Question: which of 9 crystals that contain arsenic reaches an estimated Vickers hardness of 7.38 GPa, within 0.10 GPa? I compute candidates one by one using r2SCAN+D3(BJ) in the unnamed code.

Known volumes per atom from earlier calculations, one per candidate:

```json
[
  {"candidate": "In6Sb2As3P", "structure": "P31m", "volume per atom (Å³)": 29.65},
  {"candidate": "Al3In3SbAs3P2", "structure": "P31m", "volume per atom (Å³)": 25.28},
  {"candidate": "Al2AsP", "structure": "R3m", "volume per atom (Å³)": 21.41},
  {"candidate": "InAs", "structure": "zinc blende", "volume per atom (Å³)": 28.08},
  {"candidate": "Ga4AsP3", "structure": "Cm", "volume per atom (Å³)": 20.56},
  {"candidate": "In4AsP3", "structure": "Cm", "volume per atom (Å³)": 26.05},
  {"candidate": "Al4AsP3", "structure": "Cm", "volume per atom (Å³)": 20.84},
  {"candidate": "Al3Ga2InAs6", "structure": "P31m", "volume per atom (Å³)": 23.34},
  {"candidate": "In2AsP", "structure": "R3m", "volume per atom (Å³)": 26.72}
]
```

For crystals that contain arsenic, earlier results show volume per atom and estimated Vickers hardness mostly moving in opposite directions: a larger volume per atom usually means a lower estimated Vickers hardness. I pick candidates accordingly. I start with Al4AsP3, which gives 7.56 GPa. Too high. I pick Al2AsP, with a larger volume per atom of 21.41 Å³, and get 7.31 GPa. That puts it within the tolerance of the target, so this is the crystal sought, found after two runs.